The question addressed here is which pressure gives CdS (zinc blende) a minimum direct gap of 1.143 eV, with a tolerance of 0.010 eV. The answer is obtained from PBE calculations in CP2K 2026.2. Runs can be carried out at 0, 2, 4 and 6 GPa only.

At 0 GPa, the starting point, the calculation returns 1.005 eV. At the extreme setting used first, the computed value is too low. The remaining settings lie on a single side, and 2 GPa is taken next. It gives 1.080 eV. The straight line through the two latest results crosses the target at about 3.7 GPa. Accordingly, the next run is made at 4 GPa, the closest available setting. It gives 1.145 eV. This is sufficiently close to 1.143 eV, and the search concludes at this point.

For reference, all runs described above are summarised below in chronological order.

| pressure (GPa) | minimum direct gap (eV) |
|---|---|
| 0 | 1.005 |
| 2 | 1.080 |
| 4 | 1.145 |